At which pressure does the density of Nb4VSe8 (P6_3/mmc) reach 7.1 g/cm³, within 0.1 g/cm³? This is answered with PET-OMat-S calculations in UPET. Runs are available only at 0, 2, 4 and 8 GPa.

At 0 GPa the result is 6.5 g/cm³. The value is too low. Since pressure raises the density, the next setting is 2 GPa, which gives 6.6 g/cm³. The step was in the right direction but too small. At 8 GPa, further along, the result is 7.1 g/cm³. This meets the target of 7.1 g/cm³ within tolerance, so no further runs are needed.